Finding a target effective hole mass among crystals of four elements

This search looked among 10 crystals of four elements for one with an effective hole mass of 2.256 mₑ, within 0.060 mₑ. Candidates were calculated one after another using HSE06 in VASP 6.6.1. The crystal structures had been relaxed with r2SCAN before these calculations.

For each candidate, the band gap from earlier calculations is given here.

| candidate | structure | band gap (eV) |
|---|---|---|
| MgZn2SeS2 | P3m1 | 2.8 |
| Hf2InPt2Sb | I-42d | 1.2 |
| ZrSi2GeO8 | Pm | 3.2 |
| Al2InAsP2 | P3m1 | 2.1 |
| CaZnC2O6 | R-3 | 6.2 |
| Al4SbAs2P | P-42m | 1.2 |
| MgCu2GeTe4 | I-4 | 0.7 |
| CdCu2GeTe4 | I-4 | 0.5 |
| Al2CuAsSe2 | I-4m2 | 1.8 |
| MgAg2GeSe4 | I-4 | 1.6 |

The choice of the next candidate was guided by earlier results for crystals of four elements: in these, a larger band gap was mostly found together with a larger effective hole mass.

The search started from MgZn2SeS2, which gave 0.414 mₑ. This was too low, so a crystal with a larger band gap came next: CaZnC2O6, with a band gap of 6.2 eV. It gave 2.279 mₑ. The value was within the tolerance, so this crystal was taken as the result of the search.